The question was at which strain along [001] under uniaxial stress the uniaxial stress of NaTaO3 (cubic perovskite) reached 5.471 GPa, within 1.000 GPa. It was answered with SevenNet-0+D3(BJ) calculations in SevenNet. Runs were available for -3, -1.5, +1.5 and +3 %, and only for these.

At −3 %, the starting point, the result was −14.361 GPa. +1.5 % was run next and gave 5.794 GPa. It lay on the side indicated by physics, since more stretching needs more tensile stress and the value so far had been too low. This was within the tolerance, and the search ended after two runs. Exactly 5.471 GPa corresponded to about +1.43 %, by interpolation between the runs.